Calculations with HSE06@PBE, run in GPAW 26.7.0, were used to find the biaxial strain in the (001) plane that brings the minimum direct gap of BeSO4 (I-4) to 9.28 eV, allowing a deviation of 0.01 eV. The geometries are taken from an earlier relaxation carried out with PBEsol. For this question the available runs cover -2, -1, 0, +1 and +2 % only.

The opening run is made at 0 % and comes out at 9.22 eV. The value lies below the target. With only one point it is unclear in which direction to move, so the next run is at -2 %. It gives 9.35 eV. Taking a straight line through the previous two runs, the target falls at about -0.9 %, and the closest setting that can be used, -1 %, produces 9.28 eV. This meets the target of 9.28 eV within the tolerance, and the search is complete.